### Effect of thickness of a film with (11-20) faces on the electron affinity of CdHgS2 (R3m)

The aim is the thickness of a film with (11-20) faces giving CdHgS2 (R3m) an electron affinity of 4.65 eV, within 0.03 eV, found by PBE calculations in CP2K 2026.2. Values exist only at 4.2, 6.3, 8.4 and 10.5 Å, with no intermediate settings.

A first calculation at 4.2 Å yields 4.14 eV.

A value below the target at the outermost setting leaves settings on one side only. The next, 8.4 Å, yields 4.65 eV. As this lies within the tolerance, no further runs are needed. The search took two runs.